**The search for a given mean nearest-neighbour distance among crystals that contain nickel**

Among 11 crystals that contain nickel, one with a mean nearest-neighbour distance of 2.4245 Å within 0.0100 Å is sought. Candidates are calculated one after the other with LDA using Quantum ESPRESSO. Each candidate is listed below together with its mean atomic mass, which is already known.

```
candidate       structure  mean atomic mass (u)
TiNiSi       half-Heusler                 44.88
MnNiP                Pnma                 48.20
NiTe2           CdI2 type                104.63
LaNi2P2            I4/mmm                 63.65
Fe2CoNi2Pd3          Pmmm                 75.91
CdNiO2               P3m1                 50.78
NiSi               P4/mmm                 43.39
NiCu                 R-3m                 61.12
Sc3NiPt2            P-3m1                 97.29
Fe3CoNiPd            Amm2                 65.26
NiSi            CsCl type                 43.39
```

For crystals that contain nickel, previous results suggest that the mean atomic mass and the mean nearest-neighbour distance tend to rise together: those with a higher mean atomic mass mostly have a larger mean nearest-neighbour distance. This serves as a guide in the present search.

For NiSi (CsCl type), the first crystal considered, the mean nearest-neighbour distance comes out as 2.4072 Å. To raise the result, a candidate with a higher mean atomic mass is selected, namely TiNiSi (44.88 u). It yields 2.3690 Å. The value obtained for TiNiSi moved in the wrong direction, indicating that the mean atomic mass is not all that governs the result. Since the result falls short of the target, the next candidate is chosen with a higher mean atomic mass. This is MnNiP, with a mean atomic mass of 48.20 u, and its calculation yields 2.1846 Å. The result for MnNiP moved away from the target, contrary to the rule of thumb, which shows that the mean atomic mass is not the only factor. Since the result falls short of the target, the next candidate is chosen with a higher mean atomic mass. This is Fe3CoNiPd, with a mean atomic mass of 65.26 u, and its calculation yields 2.4500 Å. A straight line through the last two results places the target at a mean atomic mass of about 63.62 u. Of the remaining candidates, LaNi2P2 comes nearest, with 63.65 u, and it gives 2.4199 Å. This crystal is therefore the one that was sought, and the search ends after five runs.